### Selection among crystals that contain tungsten by elastic constant C13

Which of 14 crystals that contain tungsten has an elastic constant C13 of 255 GPa, within 10 GPa, is determined by calculating the elastic constant C13 of one candidate at a time with PBE in the unnamed code.

Values of formation energy for the candidates, as obtained in earlier calculations, are collected below.

| candidate | structure | formation energy (eV/atom) |
|---|---|---|
| Ru6WMo | P-6m2 | −0.06 |
| TaWS8 | P422 | −0.37 |
| Ti3Al2W3C4 | P-3m1 | −0.52 |
| WSO6 | P4/mmm | −0.88 |
| Li6WSiS8 | P-42m | −0.99 |
| WMoO6 | P4/mmm | −1.99 |
| WGe2 | I4/mmm | 0.07 |
| Cr7W6 | R-3m | 0.06 |
| HfVWC3 | P3m1 | −0.42 |
| WC | P6_3mc | 0.47 |
| TaAlWC | R3m | −0.20 |
| CsYWMoO8 | P3m1 | −2.54 |
| WN | WC type | −0.07 |
| WSiGe | I4mm | −0.10 |

Within crystals that contain tungsten, earlier results associate a higher formation energy mostly with a higher elastic constant C13, which guides the choice.

The first candidate is TaAlWC, with a calculated elastic constant C13 of 131 GPa. Since the value falls short of the target, the search moves to a higher formation energy and takes WC (0.47 eV/atom). Its result is 253 GPa. This lies within the tolerance, which identifies this crystal as the one sought.